We want the biaxial strain in the (0001) plane that brings the density of Al2GaInP4 (P3m1) to 3.532 g/cm³, give or take 0.020 g/cm³. Calculations with PBEsol, run in VASP, are used to find it. We can run at -1.5, 0, +1.5 and +3 % and at no other settings.

First run at 0 %: 3.493 g/cm³. Because stretching a crystal usually lowers its density, and the current value is too low, -1.5 % is the setting to try next. It gives 3.573 g/cm³. No setting hits the target. -1.5 % and 0 % are neighbours and 3.532 g/cm³ lies between their results, but neither is within the tolerance. Closest is 0 % at 3.493 g/cm³. A straight line between the two reaches 3.532 g/cm³ at about -0.7 %.